Which of 10 crystals of space group I4_1/amd has a Fermi velocity of 10.15 ×10⁵ m/s, within 0.40 ×10⁵ m/s? We answer this by calculating the Fermi velocity of one candidate after another with PBE in VASP.

Values of volume per atom for all candidates, known from earlier calculations, are collected in the table below.

```
candidate  volume per atom (Å³)
PdPt                     15.400
CuPt                     13.996
TiAl                     16.407
NiCu                     11.355
FeCu                     11.819
Si                       15.322
CoCu                     11.411
Sn                       28.308
AlAg                     16.986
NbAl                     16.926
```

Among crystals of space group I4_1/amd, a larger volume per atom mostly goes with a higher Fermi velocity, according to earlier results. The search uses this trend.

The calculation begins with CoCu and yields 2.84 ×10⁵ m/s. Being below the target, the result calls for a larger volume per atom. The next candidate, AlAg at 16.986 Å³, gives 10.38 ×10⁵ m/s. This crystal meets the target, and no further candidates are examined.